**Matching a target maximum zone-centre phonon frequency without LO shift within crystals of space group P3m1**

Which of 12 crystals of space group P3m1 comes to a maximum zone-centre phonon frequency without LO shift of 276.89 cm⁻¹, give or take 20.00 cm⁻¹? To find out, PBEsol calculations in VASP 6.6.1 are run for one candidate at a time.

For each candidate the bulk modulus is already known from earlier calculations, and these values are collected in the following table.

```json
[
  {"candidate": "AlSb2P2N", "bulk modulus (GPa)": 62.43},
  {"candidate": "Cd3TeSeS", "bulk modulus (GPa)": 49.79},
  {"candidate": "GaIn2Sb2As", "bulk modulus (GPa)": 48.96},
  {"candidate": "NbAlC2", "bulk modulus (GPa)": 190.79},
  {"candidate": "HfWSi", "bulk modulus (GPa)": 167.08},
  {"candidate": "MgZnCd4S6", "bulk modulus (GPa)": 62.60},
  {"candidate": "AlAgS2", "bulk modulus (GPa)": 88.03},
  {"candidate": "MoSiC2", "bulk modulus (GPa)": 229.59},
  {"candidate": "AlCuIr2", "bulk modulus (GPa)": 239.68},
  {"candidate": "TiTaN", "bulk modulus (GPa)": 247.12},
  {"candidate": "Si5Sn", "bulk modulus (GPa)": 79.08},
  {"candidate": "Hg4Te3Se", "bulk modulus (GPa)": 43.22}
]
```

Among crystals of space group P3m1, a higher bulk modulus has generally gone together with a higher maximum zone-centre phonon frequency without LO shift in earlier results, which helps to decide which candidate to try.

Starting with HfWSi, the calculation gives 430.00 cm⁻¹. That is too high, so a crystal with a lower bulk modulus is chosen next: AlAgS2, whose bulk modulus is 88.03 GPa. It gives 444.74 cm⁻¹. With AlAgS2 the value went the wrong way, despite what the bulk modulus suggested, so more than the bulk modulus is at work here. Further candidates follow. Since the result lies above the target, the next candidate should have a lower bulk modulus. The crystal Hg4Te3Se, with 43.22 GPa, gives 159.69 cm⁻¹. By a linear estimate from the last two results, the target corresponds to a bulk modulus near 61.64 GPa. The closest remaining candidate is AlSb2P2N (62.43 GPa), which yields 485.73 cm⁻¹. The last two results, taken on a straight line, point to a bulk modulus of about 50.13 GPa, so Cd3TeSeS is chosen, whose bulk modulus of 49.79 GPa is closest among those left. It gives 263.60 cm⁻¹. This meets the target of 276.89 cm⁻¹ within the tolerance, so this crystal is the match, after five runs.